This search targets a volume per atom of 21.337 Å³ (within 0.020 Å³) for ZrTiSn2 (Pmn2_1), varying the biaxial strain in the (010) plane. All runs use r2SCAN in VASP. Runs can be performed at -2.25, -1.5, -0.75 and 0 %, but not at any intermediate setting.

A first run at 0 % gives 21.642 Å³. So far the value is too high. We know that stretching a crystal usually gives it more volume, so the search continues with -0.75 % and obtains 21.531 Å³.

Drawing a straight line through the latest two points puts the target near -2.06 %. At -2.25 %, the closest setting, the result is 21.330 Å³. This lies within the tolerance, which completes the search.